## Finding the right biaxial strain in the (0001) plane for a chosen mean nearest-neighbour distance in SiC (P6_3mc)

We want the biaxial strain in the (0001) plane at which SiC (P6_3mc) has a mean nearest-neighbour distance of 1.8544 Å, to within 0.0004 Å, and we find it with Tersoff calculations in LAMMPS 22 Jul 2025. Runs are possible at -1, 0, +1 and +2 %, and at no other settings.

The search opens at 0 %, with a result of 1.8531 Å.
With the current value too low, we can use a simple physical fact. Stretching a crystal usually moves its atoms apart. Following this, the search moves to +1 % and obtains 1.8541 Å.
This meets the target of 1.8544 Å within the tolerance, so no further runs are needed. In all, the search took two runs.